The aim here is to find, among 14 crystals that contain yttrium, one with an effective electron mass of 0.309 mₑ to within 0.010 mₑ. Each candidate gets its own PBEsol calculation in VASP, one after the other.

From previous calculations we know the minimum direct gap for every candidate. Here they are:

| candidate | structure | minimum direct gap (eV) |
|---|---|---|
| YAl2InO6 | P-3m1 | 2.952 |
| YSc2Al3N6 | C2 | 1.619 |
| Y2TeSe2 | I-4m2 | 0.621 |
| YAl4GaN6 | Cm | 2.938 |
| YGaIn4N6 | Cm | 0.689 |
| Y3AlN4 | Cm | 1.739 |
| YIn3O6 | R3 | 2.072 |
| Y4AlGaIn4N10 | Pm | 1.588 |
| YSc5InN7 | Cm | 0.992 |
| YSc2InN4 | I-4m2 | 0.667 |
| YScTaNbO8 | P2 | 3.904 |
| LuYO3 | R3c | 4.535 |
| YInCu2O4 | C2/m | 1.232 |
| Y2ScGaN4 | P-42m | 0.510 |

Earlier results for crystals that contain yttrium show that those with a larger minimum direct gap mostly have a larger effective electron mass. We use this to guide the choice. The first candidate is YSc2InN4, and it gives 0.276 mₑ. That is too low, so we moved to a crystal with a larger minimum direct gap: YGaIn4N6, at 0.689 eV. It gives 0.109 mₑ. With YGaIn4N6, the value went the wrong way. So the minimum direct gap is only part of the picture, and we continue. To bring the value up to the target, we chose a crystal with a larger minimum direct gap, namely YSc5InN7 at 0.992 eV. The result is 0.300 mₑ. This crystal meets the target of 0.309 mₑ, which completes the search.